Target: an elastic constant C44 of 28 GPa, within 2 GPa. Candidates: 11 crystals that contain cadmium. Method: SevenNet-0 in SevenNet, one candidate at a time. For each candidate, the formation energy is known from earlier calculations. The table shows these values.

```
candidate                  formation energy (eV/atom)
Sc2Zn2CdO6 (R3m)                              -2.2752
CdCu3S4 (P3m1)                                -0.2349
MgAl4CdO8 (F-43m)                             -2.7224
Ba4CdO5 (I4/mmm)                              -2.2208
Cd6Te3SeS2 (P31m)                             -0.5336
ZnCd4Te4Se (R3m)                              -0.5025
MgZnCd2O4 (P4/mmm)                            -1.4334
Mg5Cd3S8 (P-4)                                -1.1246
Cd3PbTe4 (R3m)                                -0.4446
Zn2CdHgS4 (P3m1)                              -0.5640
CsCdI3 (cubic perovskite)                     -1.0874
```

In earlier results for crystals that contain cadmium, the formation energy and the elastic constant C44 mostly move in opposite directions. A higher formation energy points to a lower elastic constant C44. This guides the search.

The first candidate is CsCdI3. Its elastic constant C44 comes out as 7 GPa. Below the target, so we move to a lower formation energy. Ba4CdO5 has -2.2208 eV/atom and gives 27 GPa. This is the one that was looked for. The search stops after two runs.